The task is to determine at which biaxial strain in the (111) plane the maximum zone-centre phonon frequency without LO shift of SrSi2 (P4_132) comes to 473 cm⁻¹ within 3 cm⁻¹. Each run is an r2SCAN calculation in VASP. Only the settings -4.5, -3, -1.5 and 0 % are open to calculation, so the search proceeds over this list alone.

Starting at -1.5 %, we find 431 cm⁻¹. This is too low, and a single run does not tell us which way to go, so we make a second run at -4.5 %. It gives 471 cm⁻¹. Since this is close enough to the target of 473 cm⁻¹, no further runs are needed.